Which of 15 crystals that contain tungsten has a density of states near the Fermi level of 0.23 states/eV per atom, within 0.04 states/eV per atom? To answer this, PBEsol calculations in Quantum ESPRESSO were run for one candidate at a time. The geometries came from an earlier relaxation with LDA. Each candidate's mean atomic mass was available in advance and is tabulated here.

```
candidate,mean atomic mass (u)
TaNi3CuW (R3m),101
TaCuRh3W (R3m),123
TaCuIr3W (R3m),167
NbWB2 (Amm2),75
RuWN2 (Pmm2),78
WC (zinc blende),98
HfCrW2N2 (P4mm),104
ReWO6 (P4/mmm),58
TaCo3CuW (R3m),101
TaCuWMo3 (R3m),119
WMoN2 (P6_3/mmc),77
TiWO4 (I-4m2),49
HfVW2N2 (P4mm),104
WMoN2 (Pmm2),77
Sr2NbWO6 (P4/m),55
```

Earlier results for crystals that contain tungsten showed that those with a higher mean atomic mass mostly had a higher density of states near the Fermi level. This trend guided the choice of candidates. The first candidate was TaCuIr3W, with a calculated density of states near the Fermi level of 0.85 states/eV per atom. Since the value exceeded the target, TaCuWMo3 was chosen for its lower mean atomic mass of 119 u. Its result was 0.71 states/eV per atom. Above target, so the search moved to a lower mean atomic mass: RuWN2 (78 u) gave 0.53 states/eV per atom. Too high. A lower mean atomic mass was sought, and Sr2NbWO6, at 55 u, gave 0.24 states/eV per atom. With this result inside the tolerance, the crystal was identified and no further candidates were examined. The search used four runs.